Below, 8 films that contain aluminium are examined one at a time until one has an ionisation energy within 0.02 eV of 5.16 eV. Each ionisation energy is calculated with PBEsol+D3(BJ) in VASP. The crystal structures were relaxed beforehand with a different method, PBE. The band gap of each candidate is known from earlier calculations and is listed below.

| candidate | crystal structure | film | band gap (eV) |
|---|---|---|---|
| AlInAs2(11-20) | R3m | 8.4 Å | 1.195 |
| Al2InP2N(11-20) | P3m1 | 7.5 Å | 1.133 |
| Al2Ga3As5(100) | Imm2 | 8.1 Å | 1.081 |
| Al6SbAs4P(010) | Cm | 12.3 Å | 0.820 |
| AlInO3(100) | C2/m | 12.8 Å | 2.296 |
| Al2CS(11-20) | R3m | 10.4 Å | 0.884 |
| Al2InN3(11-20) | P3m1 | 9.8 Å | 1.109 |
| AlGa2As2N(100) | I-4m2 | 3.8 Å | 0.383 |

We rely on a trend seen in earlier results for films that contain aluminium. Those with a larger band gap mostly have a higher ionisation energy. The search begins with AlInAs2(11-20), and the result is 5.20 eV. Since the result exceeds the target, the next choice is Al2InN3(11-20), whose band gap of 1.109 eV is smaller. It yields 5.28 eV. Contrary to the rule of thumb, Al2InN3(11-20) takes us further from the target. The band gap clearly does not decide everything, and we carry on. Since the result exceeds the target, the next choice is Al2CS(11-20), whose band gap of 0.884 eV is smaller. It yields 4.80 eV. Drawing a straight line through the last two results, we expect the target near a band gap of 1.053 eV. Al2Ga3As5(100), with 1.081 eV, is the nearest remaining candidate and gives 5.15 eV. This is the crystal we were looking for, and the search ends here.